Adjustment of the volume per atom of LiC (Immm) by biaxial strain in the (001) plane

This entry records the search for the biaxial strain in the (001) plane at which the volume per atom of LiC (Immm) reaches 11.07 Å³, within 0.04 Å³. Each run is a PBE+D3 calculation performed in GPAW. Calculations are available only at the following settings: -2.4, -1.2, 0, +1.2 and +2.4 %.

The initial setting is +2.4 %, and the corresponding result is 11.95 Å³.

So far the result is too high. It is known that stretching a crystal usually gives it more volume. The search therefore moves to +1.2 %, which yields 11.72 Å³.

From the last two runs, a linear estimate puts the target at about −2.2 %. Of the settings available, −2.4 % lies closest, and there the result is 11.07 Å³.

With this result inside the tolerance, the search is complete after three runs.

The table that follows gathers all of the runs described above, in their original order.

```json
[
  {"strain (%)": 2.4, "volume per atom (Å³)": 11.95},
  {"strain (%)": 1.2, "volume per atom (Å³)": 11.72},
  {"strain (%)": -2.4, "volume per atom (Å³)": 11.07}
]
```